This section identifies a crystal among 9 crystals of three elements whose cohesive energy equals 2.463 eV/atom within 0.070 eV/atom. Each candidate is calculated in turn with AFQMC in the unnamed code. We relax all crystal structures with r2SCAN+D3(BJ) before these calculations. For every candidate, the mean atomic mass is already known and appears in the table below.

| candidate | mean atomic mass (u) |
|---|---|
| BiTeI (P3m1) | 154 |
| AsTeI (P3m1) | 110 |
| SnSeS (P2/m) | 77 |
| TeCO (R3m) | 52 |
| PTeI (P3m1) | 95 |
| SiTeS (Ima2) | 63 |
| Si2TeS3 (Cm) | 47 |
| SbTeI (P3m1) | 125 |
| SiSeS (P2/m) | 46 |

The choice of candidates follows a trend seen in earlier results for crystals of three elements. In these, a higher mean atomic mass usually comes with a lower cohesive energy.

1. We start with SnSeS and obtain a cohesive energy of 3.471 eV/atom.
2. Since the result is too high, the next candidate has a higher mean atomic mass. SbTeI (125 u) gives 2.446 eV/atom.

This crystal is therefore the one we look for, and the search ends.